Matching a required maximum zone-centre phonon frequency without LO shift within crystals of three elements

The search covers 16 crystals of three elements, and ends when a candidate with a maximum zone-centre phonon frequency without LO shift of 325 cm⁻¹, within 20 cm⁻¹, is found. Each MACE-MPA-0 calculation is done in MACE. Known values of mean atomic mass for the candidates are as follows.

```
candidate          mean atomic mass (u)
RbKTe3 (Cmc2_1)                  101.47
TaNb4C5 (C2/m)                    61.26
Si3CO8 (Fmm2)                     18.69
TiVC (R3m)                        36.94
Ni4P3S5 (R3)                      40.67
CuAuSn2 (Imm2)                   124.48
NbAl6W2 (C222)                    69.16
NbGaO4 (Pmc2_1)                   37.77
GaIn3Sb4 (R3m)                   112.65
Co6NiRu (Pmm2)                    64.17
CsCrS2 (R-3m)                     62.26
AlWN2 (P3m1)                      59.71
Mg4As2Se (P4/mmm)                 46.58
HfV2O6 (P-3m1)                    41.82
TiTa2Al9 (Fmmm)                   54.38
FePd2Pt3 (Pmmm)                  142.32
```

Earlier results for crystals of three elements show that those with a higher mean atomic mass mostly have a lower maximum zone-centre phonon frequency without LO shift, which guides the choice of candidate. TiTa2Al9 is tried first and gives 373 cm⁻¹. The value is above the target. The next candidate has a higher mean atomic mass: AlWN2, at 59.71 u, which gives 655 cm⁻¹. Against expectation, the value for AlWN2 is further from the target, so the mean atomic mass is only part of the picture. As the result is too high, the search moves to a higher mean atomic mass, choosing GaIn3Sb4 (112.65 u). This gives 190 cm⁻¹. Drawing a straight line through the two latest results gives a mean atomic mass of about 97.28 u. RbKTe3, with 101.47 u, is the nearest of those remaining and gives 147 cm⁻¹. RbKTe3 goes against the expected trend, moving the result away from the target. Other factors besides the mean atomic mass must matter. As the result is too low, the search moves to a lower mean atomic mass, choosing NbAl6W2 (69.16 u). This gives 326 cm⁻¹. The search is complete after five runs, as this is the crystal sought.